Take Ta (bcc). We change its biaxial strain in the (001) plane until the basal-plane product of resistivity and mean free path is 4.20 ×10⁻¹⁶ Ω m², within 0.01 ×10⁻¹⁶ Ω m². The calculations are PBE, done in VASP. The catch is that runs exist for -1.5, -0.75, +0.75 and +1.5 % and for nothing in between.

We start at +0.75 %. The result is 4.39 ×10⁻¹⁶ Ω m². We are above the target. To learn which way to move, we run at +1.5 %. The result is 4.47 ×10⁻¹⁶ Ω m². Draw a straight line through the last two runs. It hits the target at about −1.03 %. The nearest setting we can use is −0.75 %, and it gives 4.20 ×10⁻¹⁶ Ω m². That is close enough to the target. The search took three runs.